We search for the share of Ta replaced by Fe that sets the transverse speed of sound of Ta (bcc) to 2.545 km/s within 0.090 km/s. Each run uses PET-OMat-S in UPET. Calculations are available only at 0, 25, 50, 75 and 100 %.

We start at 0 %. This gives 1.446 km/s. At the edge of the available range, the first setting gives a value below the target. The search is thus restricted to one side. Setting 25 % is tried next and yields 2.006 km/s. A linear estimate from the last two runs points to about 49 %. We run the closest available setting, 50 %. This yields 2.089 km/s. The change moved toward the target but fell short. The next run goes further, to 100 %. This yields 3.162 km/s. The last two runs define a straight line. This line meets the target at about 71 %. We use 75 %, the nearest available setting, and obtain 2.494 km/s. With this result inside the tolerance, the search stops.